### Picking one of the crystals that contain niobium by its formation energy

Our task is to find a crystal. It should have a formation energy of -0.497 eV/atom, within 0.030 eV/atom. The candidates are 10 crystals that contain niobium, and we calculate them one by one with PBE+D3(BJ) in VASP. Before we start, let us look at what is known. Earlier calculations provide the volume per atom of each candidate. The table lists them.

| candidate | volume per atom (Å³) |
|---|---|
| NbWSe2S2 (Pm) | 19.12 |
| ZrTiTaNbS8 (P2/m) | 19.02 |
| ZrHfNb2S8 (P2/m) | 19.72 |
| NbBiTe4 (P-6m2) | 28.06 |
| ScNbI2N2 (P-6m2) | 19.38 |
| NbGaSe4 (P2/m) | 22.11 |
| Nb2SeS3 (P-3m1) | 19.31 |
| NbW3Te2Se6 (P3m1) | 21.23 |
| Nb4SeS7 (Cm) | 19.06 |
| Nb3MoSe4S4 (Pm) | 19.63 |

For crystals that contain niobium, a larger volume per atom mostly goes with a higher formation energy. Earlier results show this. It helps us pick the next candidate. Let us begin with Nb4SeS7. Its formation energy is -1.122 eV/atom. The target is higher than this. We move to a crystal with a larger volume per atom. That is NbGaSe4, at 22.11 Å³. The result is -0.521 eV/atom. This is the crystal we were looking for. The search stops here.